Aim: find the biaxial strain in the (001) plane at which Ga6Sb5As (Cm) has a density of 5.620 g/cm³, within 0.008 g/cm³, using PBEsol in VASP 6.6.1. Calculations can be done at -1, -0.5, 0, +0.5 and +1 % and at no other settings.

At 0 %, the first run gives 5.537 g/cm³. Because stretching a crystal usually lowers its density, a value that is too low points to −1 % as the next setting. It gives 5.617 g/cm³. This meets the target of 5.620 g/cm³ within tolerance, and no further runs are needed.